Searching among films with (010) faces for a crystal with a chosen surface energy

This search looks among 12 films with (010) faces for a surface energy of 2.917 J/m² within 0.100 J/m². Each candidate is calculated in turn with PBEsol in the unnamed code. Each candidate's mean nearest-neighbour distance, taken from earlier calculations, appears in the following table.

```
candidate        crystal structure    film  mean nearest-neighbour distance (Å)
Ta2VC3(010)                   Immm  10.9 Å                                 2.11
ZrTiSi2(010)                Pmn2_1  13.4 Å                                 2.50
PdSi(010)                     Pnma   3.5 Å                                 2.33
HfTiSiGe(010)                   Pm   9.2 Å                                 2.54
Co4SiGe3(010)                   Cm   5.5 Å                                 2.29
BiSb3Te5Se(010)                 Cm   4.3 Å                                 2.73
Ti3CrCN3(010)                   Cm   7.5 Å                                 1.97
ZrHf2TiN4(010)                C2/m   7.9 Å                                 2.10
NiPt3Si4(010)               P2_1/m   7.1 Å                                 2.31
VMnB2(010)                    Amm2   6.0 Å                                 1.94
TaWSi4(010)                   Cmmm  15.9 Å                                 2.57
K2BiSbTe4(010)                C2/m   6.7 Å                                 3.14
```

Guiding the choice is a rule from earlier results for films with (010) faces: as mean nearest-neighbour distance rises, surface energy mostly falls.

For the first candidate, VMnB2(010), the surface energy comes out at 4.196 J/m². Since the result is above the target, PdSi(010) is chosen next for its larger mean nearest-neighbour distance of 2.33 Å. Its result is 1.563 J/m². Next, Ta2VC3(010) is chosen, since its mean nearest-neighbour distance of 2.11 Å lies nearest to the 2.13 Å given by a straight line through the last two results. It gives 1.703 J/m². Since the result is too low, Ti3CrCN3(010) is chosen next for its smaller mean nearest-neighbour distance of 1.97 Å, and it gives 2.985 J/m². The search is complete after four runs, since this crystal meets the target.